Finding the pressure that gives Al3GaTe4 (I422) a chosen density

The task is to find the pressure at which the density of Al3GaTe4 (I422) reaches 5.9 g/cm³, within 0.1 g/cm³. Calculations with LDA in CP2K answer it. The search is limited to 0, 1.5, 3 and 6 GPa. Runs cannot be made at any other setting.

A first calculation at 0 GPa gives 5.2 g/cm³. So far the result is too low. Since pressure raises the density, the search moves to 1.5 GPa. That run gives 5.4 g/cm³. The last two runs define a straight line. It meets the target near 5.2 GPa. The run is made at 6 GPa, the nearest setting, and gives 5.9 g/cm³. The result meets the target of 5.9 g/cm³ within the tolerance. The search stops after three runs.